Solving for the share of Se replaced by S at which BeSe (zinc blende) reaches a target maximum zone-centre vibration frequency

Task: find the share of Se replaced by S that brings the maximum zone-centre vibration frequency of BeSe (zinc blende) to 639.99 cm⁻¹. The result may deviate by 3.00 cm⁻¹. We compute with PBE in the unnamed plane-wave code. The search is limited to the settings 0, 25, 50, 75 and 100 %.

The search begins at 100 %. This gives 650.08 cm⁻¹. An extreme setting was tried first. The value there is too high. Only one direction is left open. Setting 75 % is run next. It yields 647.48 cm⁻¹.

From the last two runs, a straight line gives about 3 %. We take 0 %, the nearest setting. It returns 596.43 cm⁻¹. Between 0 % and 75 %, the value passes the target. So we run at 50 %. This gives 632.19 cm⁻¹. Setting 50 % and setting 75 % sit next to each other. Their results enclose 639.99 cm⁻¹. Neither is within the tolerance. We report 75 %, which gives 647.48 cm⁻¹. The target would be reached at about 63 % by linear interpolation.